We want the thickness of a film with (100) faces at which ZnGeN2 (Pna2_1) has a band gap of 1.134 eV, to within 0.010 eV, and we find it with PBEsol calculations in Quantum ESPRESSO 7.5. Runs are possible at 5.5, 8.2, 10.9 and 13.6 Å, and at no other settings.

The search opens at 5.5 Å, with a result of 1.613 eV. The opening run sat at one end of the range of settings, and its value was too high. With only one direction left to explore, we move to 8.2 Å, which produces 1.183 eV.

This is closer, but not there yet. The next run goes further, to 10.9 Å, and gives 1.134 eV. That is close enough, and the search ends.